This search asks which of 13 crystals that contain selenium has a band gap of 2.57 eV, within 0.06 eV. We calculate the band gap with HSE06@PBE in GPAW, one candidate at a time. The crystal structures come from an earlier relaxation with PBEsol. We already know the mean atomic mass of every candidate, as the following table shows.

```
candidate       structure  mean atomic mass (u)
Cd6Te3Se2S             Pm                103.94
Cd3TeSeS             Pmm2                 95.98
NaAsSe2              R-3m                 63.96
Cd6Te3SeS2             Cm                100.03
Zn4Cd8Te4Se3S5         P1                 86.18
AlBiSe3               R3c                 94.58
MgPb2TeSe2          P-3m1                120.71
Mg4Te2SeS           P-42m                 57.93
ZnIn2Se4             Aem2                 87.27
Cs2HgSe             Pm-3m                136.35
Mg2SeS               P3m1                 39.91
Zn6Te2SeS3           Pmm2                 68.55
CaZnTeSe              R3m                 78.01
```

Earlier results for crystals that contain selenium show that those with a higher mean atomic mass mostly have a smaller band gap. This guides the choice among the candidates.

First, we calculate Mg2SeS and obtain 3.68 eV. To bring the value down, the next candidate is CaZnTeSe, with a higher mean atomic mass of 78.01 u. It gives 1.37 eV. A linear estimate through the last two results gives a mean atomic mass of about 58.22 u for the target. Mg4Te2SeS, at 57.93 u, comes closest among those left and yields 2.54 eV. Mg4Te2SeS meets the target with 2.54 eV, after three runs.